Among 9 crystals of space group Pnma that contain oxygen, which one comes to a band gap of 3.378 eV, within 0.200 eV? To find out, LDA calculations are run in VASP 6.6.1, one crystal at a time. The formation energy of each candidate is known from earlier calculations:

| candidate | formation energy (eV/atom) |
|---|---|
| MgSiO3 | -3.12 |
| VOF | -2.69 |
| CaHfO3 | -3.83 |
| NiBiO3 | -1.33 |
| CaSnO3 | -2.68 |
| LiGePO5 | -2.42 |
| CuAsO | -0.54 |
| CaCo2O4 | -2.05 |
| MgTiO3 | -3.30 |

To choose among the candidates, we use what earlier results show for crystals of space group Pnma that contain oxygen: a higher formation energy mostly comes with a smaller band gap. Candidate 1 is NiBiO3. The calculation gives 0.000 eV. Below the target. Next is MgSiO3, with a formation energy of -3.12 eV/atom, which is lower. The calculation gives 6.174 eV. Through the last two results a straight line suggests a formation energy near -2.31 eV/atom. LiGePO5, at -2.42 eV/atom, is the nearest of the remaining candidates and gives 3.594 eV. A linear estimate through the last two points gives a formation energy of about -2.36 eV/atom. The remaining crystal closest to that is CaCo2O4, at -2.05 eV/atom. It comes out at 0.335 eV. Summary after four runs: the wanted crystal should have a formation energy somewhere between -2.42 eV/atom and -2.05 eV/atom, going by the results and the rule behind the search. The untried candidates all lie outside this range, so the search ends here. The closest value obtained was 3.594 eV, for LiGePO5.